## Candidates for a given formation energy among crystals of space group P2

It is to be found which of 8 crystals of space group P2 reaches a formation energy of −2.1796 eV/atom to within 0.0600 eV/atom. For this, PBEsol calculations in VASP are run on one candidate at a time. The following table lists the mean nearest-neighbour distance of the candidates, taken from earlier calculations.

```
candidate,mean nearest-neighbour distance (Å)
SiGeSnSe6,2.352
ZrHfMoSi6,2.577
Na6WSnO8,2.091
Si2GeSnO8,1.796
Sc6AlInN8,2.183
TiSn3O8,1.987
ZrGePbO6,1.843
HfTiSi2Ge2,2.593
```

In choosing candidates, use is made of earlier results for crystals of space group P2, in which a higher formation energy was mostly found where the mean nearest-neighbour distance was larger.

A first calculation was made for ZrGePbO6, giving −1.7857 eV/atom. Since the result was too high, Si2GeSnO8 was chosen next for its smaller mean nearest-neighbour distance of 1.796 Å. A value of −2.1937 eV/atom was obtained. This is the crystal that was looked for, and no further candidates are examined. In total, two runs were required.